The search covers 12 crystals that contain titanium for a formation energy of −1.45 eV/atom ± 0.10 eV/atom. Each candidate is calculated separately with r2SCAN in GPAW.

Earlier calculations provide the following mean nearest-neighbour distances for the candidates.

| candidate | structure | mean nearest-neighbour distance (Å) |
|---|---|---|
| TiGa5Cu2 | I4/mmm | 2.62 |
| TiGe | P6_3/mmc | 2.52 |
| TiSi | Cmmm | 2.63 |
| SrTi2SnO6 | Fm-3m | 2.12 |
| TiNbWSi6 | P2 | 2.53 |
| TiV2 | cubic Laves | 2.66 |
| SrTiTe3 | P6_3/mmc | 2.97 |
| Ti3NbSi8 | Amm2 | 2.49 |
| TiS2 | Fd-3m | 2.43 |
| Sr2ZrTiO6 | P4/mmm | 2.14 |
| ZrTi2MoGe4 | C2/m | 2.59 |
| Ti2NbCN2 | Amm2 | 2.14 |

Earlier results for crystals that contain titanium mostly pair a larger mean nearest-neighbour distance with a higher formation energy. The next candidate is chosen on that basis.

TiV2 is calculated first and gives 0.10 eV/atom.

TiS2 follows, chosen for its smaller mean nearest-neighbour distance of 2.43 Å. Result: −1.51 eV/atom.

That meets the target within the tolerance. This crystal is the one sought, and the search ends here.